At which biaxial strain in the (110) plane does the density of RuO2 (rutile) equal 6.828 g/cm³, within 0.020 g/cm³? Calculations with SevenNet-l3i5 in SevenNet settle it. The search is limited to -1.5, 0, +1.5 and +3 %. Runs cannot be made at any other setting.

First run: at +3 %, the value is 6.559 g/cm³. The value so far is too low. It is known that stretching a crystal usually lowers its density. The next setting is therefore +1.5 %. It gives 6.687 g/cm³.

A linear estimate from the last two runs points to about -0.2 %. The closest setting that can be used is 0 %. The result there is 6.818 g/cm³. This is within the tolerance. The search ends.